Share of Al replaced by Ge as a means of setting the density of AlNi (CsCl type)

This study identifies, by calculation, the share of Al replaced by Ge required for the density of AlNi (CsCl type) to equal 8.5 g/cm³ within 0.1 g/cm³. All runs use LDA as implemented in VASP 6.6.1. The search is restricted to the discrete settings 0, 25, 50, 75 and 100 %.

An initial run at 100 % yields 8.8 g/cm³. The starting setting lay at the end of the available range and produced a value that was too high. Only settings on one side are thus admissible, and 50 %, tested next, gives 7.7 g/cm³. The last two runs, joined by a straight line, indicate a setting of about 86 %. The nearest available choice is 75 %, returning 8.3 g/cm³. The search terminates without success. The settings 75 % and 100 %, which are neighbours in the available range, bracket 8.5 g/cm³ without either meeting the tolerance. Of these, 75 % comes closest, with 8.3 g/cm³, and linear interpolation suggests approximately 85 %.